The question is which of 11 crystals of space group I4/mmm reaches an elastic constant C11 of 95 GPa, within 10 GPa. Each candidate is calculated in turn, with PET-OMat-S in UPET.

For each candidate, earlier calculations provide the mean nearest-neighbour distance. These values are listed below.

\begin{tabular}{lr}
\hline
candidate & mean nearest-neighbour distance (Å) \\
\hline
Hf5C2N3 & 2.2541 \\
HfAgGe & 2.7155 \\
Zr2Hf2NbN5 & 2.2482 \\
Hf4NbN5 & 2.2347 \\
Co4NiSi10 & 2.3121 \\
HgPb4Se5 & 3.0062 \\
LaMo2B2 & 2.4577 \\
NiAgRu2 & 2.6169 \\
Al3Ag & 2.8824 \\
GaRe3 & 2.7610 \\
ThAl8Pd4 & 2.6815 \\
\hline
\end{tabular}

Earlier results for crystals of space group I4/mmm show a trend. Those with a larger mean nearest-neighbour distance mostly have a lower elastic constant C11. This guides the choice of candidates.

1. First candidate: HfAgGe. Its elastic constant C11 comes out at 180 GPa.
2. Above the target. Next candidate: Al3Ag, with a larger mean nearest-neighbour distance of 2.8824 Å. Result: 96 GPa.

It matches 95 GPa within the tolerance. The search ends with this crystal.